**Finding a crystal with a given bulk modulus among crystals of four elements**

The search runs over 13 crystals of four elements. The target bulk modulus is 34 GPa, within 4 GPa. One candidate at a time gets an RPBE calculation in SIESTA. The table below lists the mean nearest-neighbour distance for each candidate. These values come from earlier calculations.

```
candidate            mean nearest-neighbour distance (Å)
CdHgSeS (P3m1)                                    2.6555
YPbPS (P4/mmm)                                    2.9375
GaInBiAs (Pmm2)                                   2.7117
Ba2AgAuBi2 (P-6m2)                                3.2111
RbPb2PBr2 (P-6m2)                                 3.2526
TiCdSO2 (P4/mmm)                                  2.2117
AlGaInP3 (P3m1)                                   2.4324
Li2PbSbN (P4/mmm)                                 2.4540
Ba2Hf2S3O3 (Fmmm)                                 2.4568
TaNbAg2O6 (R3)                                    2.0588
ScGaCu2O4 (P-3m1)                                 1.9420
Zr4Co4Sb3As (P-43m)                               2.6259
Cs2NaLaCl6 (Fm-3m)                                3.0501
```

Earlier results for crystals of four elements show a trend. Those with a larger mean nearest-neighbour distance mostly have a lower bulk modulus. We use this to guide the choice. Take TiCdSO2 first. It gives 109 GPa. That is too high. So we want a crystal whose mean nearest-neighbour distance is larger. We take YPbPS, with a mean nearest-neighbour distance of 2.9375 Å. It gives 65 GPa. Above target. We go to RbPb2PBr2, with its larger mean nearest-neighbour distance of 3.2526 Å, and get 25 GPa. A linear estimate from the last two points says the mean nearest-neighbour distance should be about 3.1817 Å. The closest remaining candidate is Ba2AgAuBi2, with 3.2111 Å. Its result is 34 GPa. This is close enough to 34 GPa. So this crystal is the one we wanted.